### Screening crystals that contain titanium for a wanted shear modulus

Here the search is over 14 crystals that contain titanium for a shear modulus of 88.7 GPa, allowing 4.0 GPa. The calculations are done one at a time with PET-OMat-S in UPET. From earlier calculations, the formation energy of each candidate is already known:

```
candidate    structure  formation energy (eV/atom)
TiNbAl2           Pmmm                      -0.372
Ti2CrAl12Mo     P4/mmm                      -0.313
TiAl3Co           P3m1                      -0.289
Ti3NbSi4Ge4         C2                      -0.469
TiVMnFe           P4mm                      -0.330
Ti2CuAg           P4mm                      -0.087
ZrTi2N3           Cmmm                      -1.735
ZrHfTi2Si8        Amm2                      -0.572
Ti2TaNi6Pt3       Pmm2                      -0.536
TiNbAl2Ru4        Pmm2                      -0.382
TiNbCo4         P4_122                      -0.233
TiTa2VGe4         P2/m                      -0.059
Hf2TiCN2          Imm2                      -1.544
HfTi2C3           Immm                      -0.868
```

Earlier results show that, for crystals that contain titanium, those with a higher formation energy mostly have a lower shear modulus. The choice of candidates follows this.

The first candidate is TiTa2VGe4, with a shear modulus of 40.8 GPa.

Since the result is too low, I moved to a crystal with a lower formation energy, namely ZrHfTi2Si8 (-0.572 eV/atom), which gives 87.0 GPa.

This crystal matches the target within tolerance, which ends the search.